Using PBE+D3(BJ) in VASP 6.6.1, we look for the strain along [100] under uniaxial stress that brings the uniaxial stress of ReW2MoSe8 (Pm) to -2.0 GPa, within 0.4 GPa. We treat the settings as a discrete list: -2.4, -1.2, +1.2 and +2.4 %. A run at any value outside this list is not possible.

We start with +1.2 % and obtain 2.2 GPa. The last value is too high, and more stretching needs more tensile stress. So we step to -1.2 %, where the calculation returns -2.2 GPa. We are now within the tolerance, so no further run is needed. The search takes two runs in total. For exactly -2.0 GPa, interpolation between the runs suggests about -1.09 %.